### A crystal with a set transverse speed of sound, sought among crystals of space group Cm that contain nitrogen

A search is made among 10 crystals of space group Cm that contain nitrogen for a transverse speed of sound of 3.964 km/s, within 0.100 km/s. One candidate at a time is calculated, with PET-OMAD-S in UPET.

The candidates and their volume per atom, taken from earlier calculations:

```json
[
  {"candidate": "YAlInN3", "volume per atom (Å³)": 14.17},
  {"candidate": "HfWN2", "volume per atom (Å³)": 10.84},
  {"candidate": "NaLiSi2Ge2N6", "volume per atom (Å³)": 11.07},
  {"candidate": "Y3Sc2Al3N8", "volume per atom (Å³)": 11.31},
  {"candidate": "AlGaInN3", "volume per atom (Å³)": 12.39},
  {"candidate": "Ta3NbCN3", "volume per atom (Å³)": 13.14},
  {"candidate": "InAlN2", "volume per atom (Å³)": 12.82},
  {"candidate": "InTlN2", "volume per atom (Å³)": 16.44},
  {"candidate": "B2PN", "volume per atom (Å³)": 8.65},
  {"candidate": "AlGa6As5N2", "volume per atom (Å³)": 18.75}
]
```

The choice was guided by earlier results for crystals of space group Cm that contain nitrogen: where the volume per atom is larger, the transverse speed of sound is mostly lower. InAlN2 is calculated first. Its transverse speed of sound comes out as 3.677 km/s. Since the last value falls short of the target, a candidate with a smaller volume per atom is chosen. AlGaInN3 (12.39 Å³) gives 3.795 km/s. The value lies below the target. A smaller volume per atom is therefore sought, and Y3Sc2Al3N8, at 11.31 Å³, gives 4.622 km/s. The search ends without a match. From the results so far and the rule of the search, the wanted crystal should have a volume per atom between 11.31 Å³ and 12.39 Å³, but none of the untried candidates falls in that range. The closest result was that of AlGaInN3, at 3.795 km/s.